### Finding the strain along [010] under uniaxial stress at which Si5GeC4 (Imm2) reaches a target mean nearest-neighbour distance

The question is at which strain along [010] under uniaxial stress the mean nearest-neighbour distance of Si5GeC4 (Imm2) reaches 1.933 Å, within 0.001 Å. This can be answered with calculations using r2SCAN in VASP 6.6.1. Only the following settings can be run: -3, -2, -1 and 0 %.

The first calculation is at 0 % and yields 1.943 Å. Here it helps to recall that stretching a crystal usually moves its atoms apart. The value is currently too high, so the next run uses -1 % and gives 1.938 Å. From a straight line through the two most recent results, the target should be at about -2.0 %. The run at -2 %, as close as possible to that, gives 1.934 Å. That is within tolerance of the target, so the search stops here.